Here the search runs over crystals, not settings: 11 crystals that contain antimony, each calculated in turn with PBEsol0 in PySCF 2.15.1, until one has a band gap of 1.46 eV within 0.04 eV. All structures had first been relaxed with a separate method, r2SCAN. We already have the mean atomic mass for all of them, as listed below.

```
candidate    structure  mean atomic mass (u)
AlIn3Sb2As2         C2                  95.6
AlIn2SbP2        I-4m2                  73.4
AlIn2SbAs2       I-4m2                  88.0
AlIn2SbAs2        Imm2                  88.0
AlIn2SbP2         Imm2                  73.4
Al3InSbP3         Pmm2                  51.3
Al4SbAs3         P-43m                  56.8
Li2AgSb          F-43m                  60.9
Ga4SbAs3         P-43m                  78.2
Al3Sb2As          P3m1                  66.6
B4SbAsP2          Pmm2                  37.7
```

We can use a trend from earlier results: in crystals that contain antimony, a higher mean atomic mass usually comes with a smaller band gap.

First comes Li2AgSb: 1.20 eV.

That is too low, so the next crystal should have a lower mean atomic mass: Al3InSbP3, with 51.3 u. It gives 2.09 eV.

Draw a straight line through the last two results: it reaches the target at a mean atomic mass of about 58.1 u. Among those left, Al4SbAs3 with 56.8 u is nearest. Its result is 2.02 eV.

The search ends here without a match. From the results so far and the search rule, the crystal we want should have a mean atomic mass between 56.8 u and 60.9 u, but none of the untried candidates falls in that range. The closest result was that of Li2AgSb, at 1.20 eV.